Here the task was to find, among 10 sheets that contain selenium, a crystal with an electron affinity of 5.09 eV (tolerance 0.07 eV). We worked through them one by one with PBE0@PBE calculations in GPAW 26.7.0. We did not relax the structures in these runs. That had been done beforehand with PBE+D3(BJ). The table below gave the band gap for every candidate, taken from earlier calculations.

| candidate | form | band gap (eV) |
|---|---|---|
| GaSe | single layer | 3.5 |
| In3Se2S | single layer | 3.1 |
| HfSn2Se6 | 2 layers | 1.6 |
| WMoSe4 | 2 layers | 2.3 |
| MoSe2 | single layer | 2.8 |
| Zr3Se2S4 | 2 layers | 2.2 |
| Ga3TeSe2 | 2 layers | 2.5 |
| Bi2Se3 | 2 layers | 1.4 |
| SnSe2 | 2 layers | 1.9 |
| Ga5In3Se8 | single layer | 3.2 |

Earlier results for sheets that contain selenium showed that those with a larger band gap mostly had a smaller electron affinity. We used that to guide the choice.

We started with Ga5In3Se8, which gave 3.43 eV. Since the result was below the target, we moved to a smaller band gap and took HfSn2Se6 (1.6 eV), which gave 5.08 eV. So this was the crystal we had been looking for.